Using PBEsol in VASP, we vary the biaxial strain in the (001) plane for HfTi3O8 (Cmmm) until its density comes to 5.801 g/cm³, within 0.008 g/cm³. Keep in mind that runs can be done only at -1, -0.5, 0, +0.5 and +1 %.

At 0 %, the first result is 5.744 g/cm³. Our value is too low. It is known that stretching a crystal usually lowers its density. Following that, we try −1 % and obtain 5.822 g/cm³. A straight line through the last two runs reaches the target at about −0.73 %. The nearest available setting is −0.5 %, which gives 5.783 g/cm³. The target of 5.801 g/cm³ lies between the results for −1 % and −0.5 %, which are neighbours among the available settings. Neither is within the tolerance, so the search ends without a match. −0.5 % comes closest, at 5.783 g/cm³, and linear interpolation puts the target near −0.73 %.

Here is the full list of runs, kept in the order in which they were made.

| strain (%) | density (g/cm³) |
|---|---|
| 0 | 5.744 |
| −1 | 5.822 |
| −0.5 | 5.783 |